### Tuning the volume per atom of ZnGeP2 (I-42d) through the biaxial strain in the (110) plane

We search for the biaxial strain in the (110) plane that gives ZnGeP2 (I-42d) a volume per atom of 19.717 Å³ within 0.030 Å³. The volume per atom is calculated with HSEsol+SOC in the unnamed plane-wave code. Only the settings -1, -0.5, 0, +0.5 and +1 % are available for calculation.

At +1 %, the first run yields 19.882 Å³. The last result was too high. The relevant physical fact is that stretching a crystal usually gives it more volume. Accordingly, 0 % was chosen next. This run gave 19.594 Å³. Drawing a straight line through the last two runs gives about +0.43 %. At +0.5 %, the nearest available setting, the result is 19.737 Å³. This is within the tolerance. The search is complete.

Every run described above appears in the table below, listed in the order it was made.

| strain (%) | volume per atom (Å³) |
|---|---|
| 1 | 19.882 |
| 0 | 19.594 |
| 0.5 | 19.737 |